Which of 14 crystals of two elements has an elastic constant C12 of 96 GPa, within 6 GPa? Each candidate is calculated in turn. The calculations use r2SCAN in the unnamed code.

Earlier calculations give the volume per atom of each candidate. The table lists them.

| candidate | volume per atom (Å³) |
|---|---|
| Nb3Se4 (P6_3/m) | 22.05 |
| YCd3 (Fm-3m) | 22.66 |
| Al6Ru (R-3) | 14.84 |
| LaAs (rock salt) | 29.81 |
| Cu3Pt (Cu3Au type) | 12.51 |
| InP (wurtzite) | 25.76 |
| NbP (rock salt) | 16.25 |
| NbAs (WC type) | 17.60 |
| ZnTe (rock salt) | 23.50 |
| Sc3Tl (Cu3Au type) | 23.14 |
| ScIr2 (cubic Laves) | 16.60 |
| RhSi (P2_13) | 12.83 |
| Nb2W3 (I4/mmm) | 16.61 |
| AgBr (rock salt) | 24.20 |

The candidates are crystals of two elements. For such crystals of two elements, earlier results link a larger volume per atom with a lower elastic constant C12 in most cases. The choice relies on this link.

The opening candidate is ZnTe, with a result of 42 GPa.

This lies below the target. The search moves to a smaller volume per atom. The candidate is NbAs (17.60 Å³), and it gives 98 GPa.

It matches the target of 96 GPa. The search stops after two runs.